**Which of the crystals that contain hydrogen has the wanted band gap?**

We want to find, among 13 crystals that contain hydrogen, a crystal with a band gap of 3.32 eV, allowing 0.20 eV either way. The band gap is calculated one candidate after another with HSE06 in VASP. The calculations were done on structures relaxed beforehand with a separate method, PBEsol.

The table below gives the mean atomic mass of each candidate, which is known in advance.

| candidate | mean atomic mass (u) |
|---|---|
| LaH3C3O6 (R3m) | 21 |
| CaH12I2O6 (P321) | 19 |
| CdHF (half-Heusler) | 44 |
| TiH2 (fluorite) | 17 |
| HfTeHF (Pmmm) | 82 |
| Na2AsPH8O10 (Pm) | 15 |
| BaAlSiH (P3m1) | 48 |
| Cs2MnH6 (Fm-3m) | 36 |
| InFeH2O4 (Amm2) | 30 |
| Ba3Al3SiGe2H3 (R3) | 56 |
| MgH2 (rutile) | 9 |
| SrGaSiH (P3m1) | 47 |
| KMgH3 (cubic perovskite) | 13 |

Earlier results for crystals that contain hydrogen show that mean atomic mass and band gap mostly move in opposite directions, so that a higher mean atomic mass tends to go with a smaller value of band gap. We use this to guide the choice among the candidates. For BaAlSiH, our first candidate, the result is 1.15 eV. We are below the target and therefore move to a lower mean atomic mass. For InFeH2O4, at 30 u, we find 3.46 eV. This crystal is therefore the one we were looking for.